At what biaxial strain in the (0001) plane does Si (P6_3/mmc) reach a mean nearest-neighbour distance of 2.330 Å, to within 0.002 Å? Calculations with SCC-DFTB in DFTB+ 25.1 answer this. The runs are restricted to -2.25, -1.5, -0.75 and 0 %. No other settings can be used.

Starting at 0 %, the result is 2.364 Å. So far the result is too high, and we know that stretching a crystal usually moves its atoms apart. That points to -0.75 % as the next setting. It gives 2.352 Å.

A straight line through the last two runs reaches the target at about -2.12 %. The nearest available setting is -2.25 %, which gives 2.330 Å. The result lies within the tolerance, which ends the search after three runs.